Finding the biaxial strain in the (110) plane at which FeSi (P2_13) reaches a target mean nearest-neighbour distance

Here the biaxial strain in the (110) plane is varied until the calculated mean nearest-neighbour distance of FeSi (P2_13) lies within 0.003 Å of 2.210 Å. All runs use HSE06 in VASP. No runs can be made between the listed settings, which are -4.5, -3, -1.5 and 0 %.

The search begins at 0 %, where the calculation gives 2.239 Å. The latest result is too high. The next setting is taken from the side indicated by the fact that stretching a crystal usually moves its atoms apart, so the search proceeds to −1.5 %, where the value is 2.226 Å.

A straight line through the last two runs reaches the target at about −3.3 %. The nearest available setting is −3 %, which gives 2.210 Å. The result is within the tolerance, so the workflow accepts it and stops the search.

Taken together, the runs described in this section are summarised below in the order in which they were made.

| strain (%) | mean nearest-neighbour distance (Å) |
|---|---|
| 0 | 2.239 |
| −1.5 | 2.226 |
| −3 | 2.210 |